# Search for a prescribed maximum atomic spin moment among crystals with the Heusler structure that contain iron

PBE calculations in GPAW 26.7.0, one candidate at a time, are used to find which of 9 crystals with the Heusler structure that contain iron reaches a maximum atomic spin moment of 2.265 μB within 0.020 μB. From earlier calculations, the candidates have the following mean nearest-neighbour distances:

```
candidate  mean nearest-neighbour distance (Å)
MnAlFe2                                  2.462
CdFe2Hg                                  2.785
AlFeCo2                                  2.473
MgFeCo2                                  2.520
FeCo2Ge                                  2.487
VFe2Si                                   2.441
FeCoNi2                                  2.452
MnFe2Ge                                  2.469
FeRu2Sn                                  2.696
```

Earlier results for crystals with the Heusler structure that contain iron show that a larger mean nearest-neighbour distance mostly goes with a larger maximum atomic spin moment, which guides the choice.

The calculation begins with CdFe2Hg and yields 2.639 μB.

To lower the result, the next candidate has a smaller mean nearest-neighbour distance: FeRu2Sn at 2.696 Å, yielding 3.069 μB.

Contrary to the rule of thumb, FeRu2Sn moved the result away from the target. The mean nearest-neighbour distance alone does not decide, and the search goes on. To lower the result, the next candidate has a smaller mean nearest-neighbour distance: MgFeCo2 at 2.520 Å, yielding 2.639 μB.

Since the value lies above the target, we turn to MnAlFe2, whose mean nearest-neighbour distance is smaller at 2.462 Å. It gives 2.267 μB.

The search stops here: this is the crystal sought.